At which strain along [1-100] under uniaxial stress does the minimum direct gap of MoSe2 (P6_3/mmc) reach 1.34 eV, within 0.01 eV? We answered this with calculations using PBE+D3(BJ) in VASP. Calculations are available only at 0, +1, +2 and +3 %, so the answer is limited to these settings.

The first run, at +1 %, gives 1.42 eV. The value is above the target, but a single run gives no direction, so we tried +2 % next and obtained 1.38 eV. A straight line through the last two runs reaches the target at about +3.0 %. The nearest available setting is +3 %, which gives 1.33 eV. This is within the tolerance, which ends the search after three runs.